The task is set for Cr3B4 (Immm). At which biaxial strain in the (001) plane does its mean nearest-neighbour distance come to 1.9273 Å, within 0.0008 Å? Calculations with PBE in VASP 6.6.1 are used to answer this. No settings other than -1, 0, +1 and +2 % can be used for the runs.

The starting point is +2 %. There, 1.9335 Å is found.

The present value is too high. The side to search is set by a known relation: stretching a crystal usually moves its atoms apart. Accordingly +1 % is used. It yields 1.9292 Å.

The last step went the right way, but not far enough. So 0 % is tried, further on. It gives 1.9251 Å.

No setting meets the tolerance. The target of 1.9273 Å lies between the results of 0 % and +1 %, which are neighbours among the available settings. Neither result is close enough. The nearest is obtained with +1 %, at 1.9292 Å. A straight line between the two results reaches the target at about +0.5 %.